# Finding the strain along [111] under uniaxial stress that gives K2S (antifluorite) a chosen minimum direct gap

The question now is at which strain along [111] under uniaxial stress the minimum direct gap of K2S (antifluorite) reaches 4.24 eV, to within 0.01 eV. I answer it with G0W0@LDA calculations in ABINIT. The crystal structures had been relaxed beforehand with a different method, PBEsol. For this question I work with the settings 0, +1, +2 and +3 % only, because those are the ones at which a run can be done.

To start, I take +1 % and get 4.29 eV. So far the result is too high, but one point alone does not show the direction. At +2 % I obtain 4.27 eV. The linear estimate from the last two runs is about +3.5 %. The nearest setting I can use is +3 %, and there I obtain 4.24 eV. At +3 %, with 4.24 eV, the target of 4.24 eV is met after three runs.

For reference, here are all of these runs in the order I carried them out.

```
strain (%)	minimum direct gap (eV)
1	4.29
2	4.27
3	4.24
```